Searching crystals of four elements for a target shear modulus

Which of 10 crystals of four elements has a shear modulus of 87 GPa, within 3 GPa? We calculated the shear modulus with SevenNet-l3i5 in SevenNet, one candidate at a time. The table below lists the mean nearest-neighbour distance of each candidate from earlier calculations.

| candidate | structure | mean nearest-neighbour distance (Å) |
|---|---|---|
| Cd2Si2SbAs3 | C2 | 2.489 |
| ZnCdRh4O8 | F-43m | 2.080 |
| Mn3Zn2CdTe6 | P312 | 2.887 |
| ZrTa2Si9C12 | P31m | 1.930 |
| Ca6GeSnO2 | P4/mmm | 2.594 |
| CsSrFe4As4 | C2/m | 2.526 |
| LaLuNb2O8 | C2 | 1.983 |
| LiTi2SbS6 | R3 | 2.451 |
| Ba2GePbO6 | P4/mmm | 2.176 |
| AlGaInN3 | P2_1 | 1.961 |

Earlier results for crystals of four elements show that those with a larger mean nearest-neighbour distance mostly have a lower shear modulus. We used this to guide the choice. For Cd2Si2SbAs3, the first candidate, the shear modulus is 17 GPa. The value is too low. The next candidate, ZrTa2Si9C12, has a smaller mean nearest-neighbour distance of 1.930 Å and gives 89 GPa. This crystal meets the target of 87 GPa, and the search ends.